At what biaxial strain in the (010) plane does the density of TiTaNbRu3 (Amm2) equal 11.55 g/cm³ to within 0.02 g/cm³? This is determined by r2SCAN calculations in VASP 6.6.1. Calculations are available only at the following settings: -3.6, -2.4, -1.2 and 0 %.

A first calculation at −3.6 % returns 11.67 g/cm³.

The setting −1.2 % is chosen next, since the value so far is too high and stretching a crystal usually lowers its density. The calculation at −1.2 % gives 11.42 g/cm³.

Assuming a straight line through the last two results, the target lies near −2.4 %. The run is made at the closest available setting, −2.4 %, and gives 11.54 g/cm³.

The deviation from 11.55 g/cm³ is within the tolerance. The search is complete after three runs.